The maximum zone-centre phonon frequency without LO shift is to be calculated with GFN1-xTB in tblite 0.8.0, one crystal at a time, until one of 11 crystals of four elements is found with a value of 771 cm⁻¹, within 20 cm⁻¹.

For each candidate, the table lists the bulk modulus obtained in earlier calculations.

| candidate | bulk modulus (GPa) |
|---|---|
| B7As2P3N2 (Imm2) | 188 |
| Ga4SbAs2P (Cm) | 59 |
| AlGa4SbAs4 (R3m) | 57 |
| In4BiAsP2 (R3m) | 53 |
| NbW3SeS7 (Pm) | 58 |
| Al3Ga4As6P (I-4m2) | 60 |
| Ga8GeSnO16 (P-1) | 109 |
| B4SbAsP2 (Cm) | 149 |
| LiZr4CuS8 (F-43m) | 71 |
| HfTi3C2N2 (Pmm2) | 220 |
| Ga2In2AsN3 (Pm) | 76 |

Earlier results for crystals of four elements show that those with a higher bulk modulus mostly have a higher maximum zone-centre phonon frequency without LO shift. This guides the choice of the next candidate. Candidate 1 is B7As2P3N2, giving 880 cm⁻¹. The value is too high. We move to a lower bulk modulus and take B4SbAsP2 (149 GPa), which gives 764 cm⁻¹. That is within the tolerance, so this is the crystal the search was meant to find.